# PtSnS4 (C2/m): biaxial strain in the (100) plane for a specified in-plane stress

The biaxial strain in the (100) plane that brings the in-plane stress of PtSnS4 (C2/m) to -1.8 GPa ± 0.3 GPa is sought, using LDA in SIESTA 5.4.2. The available settings are limited to -2, -1, +1 and +2 %. No other values can be run.

Run 1 is at +2 %: 3.1 GPa.

More stretching needs more tensile stress. As the value is too high, -1 % is the next setting to try. It gives -1.8 GPa.

The target is met within the tolerance, which ends the search.